The task is to find which of 9 antimony-doped crystals has a substitution energy of 0.8 eV, within 0.2 eV. Single-candidate runs with PBE in the unnamed code are used.

Table: distance to the site's neighbours of the candidates, from earlier calculations.

| candidate | crystal structure | defect | mean distance to neighbours (Å) |
|---|---|---|---|
| ZnSiAs2 | R3m | Sb-doped, cell of 28 atoms | 2.71 |
| TaNbC2 | P-6m2 | Sb-doped, cell of 32 atoms | 2.21 |
| La5Pb3 | P6_3/mcm | Sb-doped, cell of 32 atoms | 3.59 |
| PtSn2Se2S4 | – | Sb-doped, sheet, cell of 27 atoms | 2.76 |
| NaLiSn4As4 | P2/m | Sb-doped, cell of 30 atoms | 2.70 |
| Pt3IrSi4 | Pm | Sb-doped, cell of 32 atoms | 2.74 |
| BaZrO3 | I4/mcm | Sb-doped, cell of 30 atoms | 2.16 |
| AlInHgSe2S2 | C2 | Sb-doped, cell of 35 atoms | 2.75 |
| MoSiC2 | P6_3mc | Sb-doped, cell of 32 atoms | 2.13 |

For antimony-doped crystals, earlier results indicate that the substitution energy is mostly lower when the distance to the site's neighbours is larger. This is used to select candidates.

First, Sb-doped Pt3IrSi4 is calculated, giving 1.8 eV. The value is above the target. The next candidate, Sb-doped AlInHgSe2S2, has a larger distance to the site's neighbours (2.75 Å) and gives 1.5 eV. Since the result exceeds the target, the search turns to Sb-doped PtSn2Se2S4, whose distance to the site's neighbours is larger, at 2.76 Å. Its result is 1.3 eV. Too high. Moving to a larger distance to the site's neighbours, Sb-doped La5Pb3 (3.59 Å) is calculated next and gives -1.2 eV. The closest result was that of Sb-doped PtSn2Se2S4, 1.3 eV. By the computed values and the search rule, the wanted distance to the site's neighbours lies between 2.76 Å and 3.59 Å. The list of untried candidates contains none in this range, and the search ends here without a match.